Searching among crystals that contain arsenic for a wanted elastic constant C44

We want to find, among 9 crystals that contain arsenic, a crystal with an elastic constant C44 of 24 GPa, allowing 2 GPa either way. The elastic constant C44 is calculated for one candidate after another with PET-OMAD-S in UPET 0.3.1.

Before we start, it helps to look at the mean nearest-neighbour distance of each candidate, which is known from earlier calculations.

| candidate | structure | mean nearest-neighbour distance (Å) |
|---|---|---|
| Ge3As4 | Fd-3m | 2.52 |
| ZnGeAs2 | I-42d | 2.44 |
| WSiAs | P4/nmm | 2.56 |
| Cd2AsCl | R3m | 2.60 |
| Ga3InSb3As | P3m1 | 2.60 |
| Zn6As3P | R-3m | 2.46 |
| Zn4InAs3 | P4/mmm | 2.63 |
| Al5SbAs2P2 | I-4m2 | 2.44 |
| Al4As3P | R3m | 2.42 |

Among crystals that contain arsenic, earlier results show that the elastic constant C44 is mostly lower when the mean nearest-neighbour distance is larger. This guides our choice of candidate.

1. We start with ZnGeAs2. The calculation gives 47 GPa.
2. We are above the target, so we go to Ge3As4, whose mean nearest-neighbour distance of 2.52 Å is larger. This gives 23 GPa.

The search ends with Ge3As4, at 23 GPa. That meets the target, and it needed two runs.